The question is which of 10 crystals of two elements has a minimum direct gap of 1.72 eV, within 0.10 eV. I calculated the minimum direct gap for one candidate at a time, with PW91 in FLEUR MaX-R8.1. I took structures that had already been relaxed with PBE+D3(BJ).

The candidates and their known mean atomic mass:

| candidate | structure | mean atomic mass (u) |
|---|---|---|
| HfS2 | CdI2 type | 81 |
| WSe2 | P6_3/mmc | 114 |
| HfSe2 | CdI2 type | 112 |
| SnSe2 | CdI2 type | 92 |
| CdCl2 | R-3m | 61 |
| Sb2S3 | R-3m | 68 |
| MoSe2 | P6_3/mmc | 85 |
| MoS2 | P6_3/mmc | 53 |
| MgCl2 | CdI2 type | 32 |
| InTe | R3m | 121 |

Among crystals of two elements, a higher mean atomic mass mostly goes with a smaller minimum direct gap. That is what earlier results show. It guided my choice here.

I started with MoSe2, which gives 1.46 eV.

Too low, so I picked HfS2, whose mean atomic mass is lower at 81 u. Its result is 1.78 eV.

So this is the crystal that meets 1.72 eV.